# Pressure needed for the target mean nearest-neighbour distance of HfSnO3 (cubic perovskite)

The task is to find the pressure giving HfSnO3 (cubic perovskite) a mean nearest-neighbour distance of 2.1800 Å, to within 0.0020 Å. Runs are done with PBEsol in Quantum ESPRESSO. Calculations can be run at 0, 3, 6 and 12 GPa and at no other settings.

The first result, at 0 GPa, is 2.2224 Å. It is known that pressure usually brings the atoms closer together. With the value too high, the next setting is 3 GPa, and it gives 2.2104 Å. By a straight line through the last two points, the target lies near 10.6 GPa. At 12 GPa, the closest available, the result is 2.1791 Å. This is within tolerance of the target, so the search ends.